To identify a crystal with an elastic constant C12 of 35.3 GPa (tolerance 3.0 GPa) among 15 crystals that contain barium, PBE calculations were run in the unnamed plane-wave code for one candidate at a time. Previously calculated values of the mean nearest-neighbour distance for the candidates are summarised below.

| candidate | structure | mean nearest-neighbour distance (Å) |
|---|---|---|
| BaNb2O6 | P-31m | 2.0822 |
| BaNbO3 | cubic perovskite | 2.2312 |
| BaSrCa2N2Cl2 | R3m | 2.6645 |
| Ba2TiTaO6 | P4/mmm | 2.1835 |
| BaZrO3 | cubic perovskite | 2.2887 |
| BaSrGe2O6 | P4/mmm | 2.1035 |
| Ba2SrHf3O9 | P4/mmm | 2.2594 |
| BaRuO3 | cubic perovskite | 2.1897 |
| BaZrTe3 | P6_3/mmc | 3.1055 |
| Ba2TiPbO6 | Fm-3m | 2.1972 |
| Ba3SrO4 | Pm-3m | 2.7462 |
| Ba2TiPbO6 | P4/mmm | 2.1995 |
| Ba3ZrRu2O9 | P-3m1 | 2.1909 |
| BaNaTiBiO6 | F-43m | 2.1723 |
| BaSrPb2O6 | P4/mmm | 2.3286 |

The choice was guided by earlier results for crystals that contain barium, in which a larger mean nearest-neighbour distance mostly went with a lower elastic constant C12. A first calculation for BaNbO3 yielded an elastic constant C12 of 97.9 GPa. The next candidate, BaZrTe3, was chosen for its larger mean nearest-neighbour distance of 3.1055 Å, because the previous value was too high. It gave 33.3 GPa. This crystal was therefore the one sought, and the search ended.